Which of 11 crystals of space group P-6m2 has a refractive index of 2.3, within 0.1? To find out, the refractive index is calculated with PBEsol in Quantum ESPRESSO, one candidate at a time. Earlier calculations already provide the band gap of each candidate, listed in the table below.

| candidate | band gap (eV) |
|---|---|
| La2HSe2F | 1.630 |
| Na2Be3S4 | 2.329 |
| La2HS2F | 1.796 |
| WN2 | 1.114 |
| MgZnO2 | 1.211 |
| SnSiO4 | 2.774 |
| Ba3SeS2 | 2.003 |
| Al2CO | 1.782 |
| KCaCO3F | 4.433 |
| KSrCO3F | 4.212 |
| Mg2ScSe3F | 1.501 |

In earlier calculations on crystals of space group P-6m2, a larger band gap has mostly been accompanied by a lower refractive index, which gives the search a sensible direction.

1. The calculation begins with KSrCO3F and returns 1.5.
2. That is too low, so the next candidate should have a smaller band gap: SnSiO4, with 2.774 eV. It gives 1.5.
3. The result falls short, which calls for a crystal with a smaller band gap. The choice falls on Mg2ScSe3F, at 1.501 eV, and the calculation gives 2.8.
4. Joining the last two results with a straight line points to a band gap of about 1.991 eV. Among those still untried, Ba3SeS2 (2.003 eV) is nearest, and its result is 2.3.

The result sits close enough to the target to settle the matter, and the search ends with this crystal after four runs.